# Among crystals that contain sulfur: which crystal has the minimum direct gap we need

Our candidates are 12 crystals that contain sulfur. The goal is a minimum direct gap of 2.17 eV, within 0.08 eV. Each calculation uses r2SCAN+rVV10 in the unnamed plane-wave code and covers one crystal. Earlier calculations give the mean nearest-neighbour distance of each candidate. Here they are.

| candidate | structure | mean nearest-neighbour distance (Å) |
|---|---|---|
| ZrS2 | CdI2 type | 2.5654 |
| InGeSbS4 | R3m | 2.5850 |
| Zn5CdS6 | P3m1 | 2.3382 |
| ZnPbS2 | P-6m2 | 2.4529 |
| H12C11S | P-1 | 1.1681 |
| NaY2CuS4 | Cmcm | 2.5468 |
| CrMoS4 | P-6m2 | 2.3450 |
| WMoTeS3 | P2_1/m | 2.4532 |
| Pb3SeS2 | Immm | 2.9747 |
| BaSnS2 | P2_1/c | 2.6953 |
| Bi4Te4SeS | P2/m | 3.0329 |
| ZnS | Cmcm | 2.4180 |

Earlier results give us a rule of thumb for crystals that contain sulfur. When the mean nearest-neighbour distance is larger, the minimum direct gap is mostly smaller. This guides which candidate we try.

The first candidate is Pb3SeS2. Its minimum direct gap comes out as 0.56 eV. That is too low. So next we pick a crystal with a smaller mean nearest-neighbour distance: Zn5CdS6, at 2.3382 Å. It gives 2.16 eV. The search is over after two runs: this crystal is the one we were looking for.